**Search for a target effective electron mass among crystals that contain sulfur**

Among 9 crystals that contain sulfur, one with an effective electron mass of 0.26 mₑ within 0.02 mₑ is sought. Candidates are calculated one after another using rVV10 in the unnamed plane-wave code. The band gap of every candidate is known from earlier calculations and is given in the following table.

```
candidate          band gap (eV)
As4Te4SeS (P2/m)             0.4
PtSnS4 (P-3m1)               0.5
Ge4SnTe4S (R3m)              0.6
SnPS3 (Pc)                   1.8
H5C5SN3 (P-1)                1.8
Bi4Te2Se3S (Pm)              0.6
GeBi2Sb2S7 (P3m1)            0.5
PtS2 (CdI2 type)             0.3
Si3GeS8 (I-42m)              1.0
```

Among crystals that contain sulfur, a larger band gap has in earlier results mostly gone together with a larger effective electron mass, and the selection follows this relation.

The search begins with SnPS3, whose effective electron mass comes out as 0.50 mₑ.

Since the result is too high, Si3GeS8 is chosen next for its smaller band gap (1.0 eV). Its calculation yields 0.42 mₑ.

The value lies above the target. The search therefore moves to Ge4SnTe4S, with a smaller band gap of 0.6 eV, and obtains 0.25 mₑ.

With its result inside the tolerance, this crystal is the one sought, and no further candidates are examined.